### Screening crystals of space group I-4 that contain selenium for a desired band gap

The aim is to find, among 9 crystals of space group I-4 that contain selenium, one with a band gap of 1.355 eV within 0.080 eV. Candidates are calculated one at a time with PBEsol in GPAW. From earlier calculations, the candidates have the following values of formation energy.

```
candidate,formation energy (eV/atom)
AlAg2BSe4,-0.31
CaAl2Se4,-1.14
CaMgTe2Se8,-0.29
CaIn2Se4,-0.87
CaGa2Se4,-0.94
AlInCu2Se4,-0.50
ZnCu2GeSe4,-0.34
Ga4Si2SeS,-0.23
AlGaHgSe4,-0.58
```

Among crystals of space group I-4 that contain selenium, a higher formation energy has in earlier results mostly gone with a smaller band gap. The search makes use of this. The calculation for CaMgTe2Se8, the first candidate, gives a band gap of 0.000 eV. The result falls short of the target, so the search turns to a lower formation energy. With CaIn2Se4, whose formation energy is -0.87 eV/atom, the value is 1.452 eV. Since the result is too high, AlInCu2Se4 is chosen next for its higher formation energy of -0.50 eV/atom. The result is 0.267 eV. Since the result is too low, AlGaHgSe4 is chosen next for its lower formation energy of -0.58 eV/atom. The result is 1.352 eV. This crystal fulfils the requirement. No further candidates are examined.